### Finding a target surface energy among films with (110) faces that contain gold

Among 9 films with (110) faces that contain gold, one is sought whose surface energy lies within 0.020 J/m² of 1.442 J/m². Candidates are calculated one after the other, using EAM in LAMMPS 22 Jul 2025.

The table lists the mean nearest-neighbour distance of each candidate, taken from earlier calculations.

```
candidate     crystal structure    film  mean nearest-neighbour distance (Å)
AgAu5(110)                 C2/m   8.2 Å                               2.7131
CuAu3(110)               P4/mmm   8.1 Å                               2.6363
CuAu(110)                P4/mmm  10.3 Å                               2.6385
Ag5Au4(110)              I4/mmm  18.3 Å                               2.8094
Au(110)                     fcc  17.3 Å                               2.8026
NiAu(110)                P4/mmm   6.3 Å                               2.6025
Fe2CoAu(110)               Pmmm   4.3 Å                               2.5125
NiAu2Pd(110)             P4/mmm   4.1 Å                               2.5991
TiAg2Au(110)             P4/mmm   4.8 Å                               2.7880
```

Earlier data on films with (110) faces that contain gold link the mean nearest-neighbour distance to the surface energy. A larger mean nearest-neighbour distance there mostly means a lower surface energy. This directs the search. NiAu2Pd(110) is calculated first. It gives 1.336 J/m². The result is below the target. The next candidate should have a smaller mean nearest-neighbour distance. Fe2CoAu(110), at 2.5125 Å, gives 1.447 J/m². That is close enough to 1.442 J/m². This crystal is the one looked for.